Among 11 crystals of space group P2/m, we calculate the Debye temperature of one candidate at a time with MACE-MPA-0+D3(BJ) in MACE 0.3.16, looking for one within 30.0 K of 269.6 K. Each candidate's mean atomic mass is known in advance, as the table shows:

| candidate | mean atomic mass (u) |
|---|---|
| TiSi3O8 | 21.7 |
| Si3SnO8 | 27.6 |
| GaInCu2O4 | 47.0 |
| Mg4TiSnO8 | 28.0 |
| TlCu7O4 | 59.4 |
| Mg4ZrSnO8 | 31.1 |
| Sc2AlInN4 | 36.0 |
| LiInBi4Sb4Te14 | 134.6 |
| Y2ScInN4 | 49.2 |
| AlGa3InN5 | 42.1 |
| LiCu7O4 | 43.0 |

Previous results give us a rule of thumb for crystals of space group P2/m. When their mean atomic mass is higher, their Debye temperature is mostly lower, and this guides the choice.

Si3SnO8 goes first, and its Debye temperature comes out at 904.5 K. That is too high, so the next pick has a higher mean atomic mass: TlCu7O4, at 59.4 u. It gives 177.1 K. The linear estimate from the last two results is a mean atomic mass of about 55.4 u. That makes Y2ScInN4, with 49.2 u, the nearest remaining match, and it gives 614.1 K. Here the search runs out of options. The results and the rule behind the search agree that the mean atomic mass should lie between 49.2 u and 59.4 u, and no candidate we have not yet tried comes within those bounds. For comparison, TlCu7O4 got closest, at 177.1 K.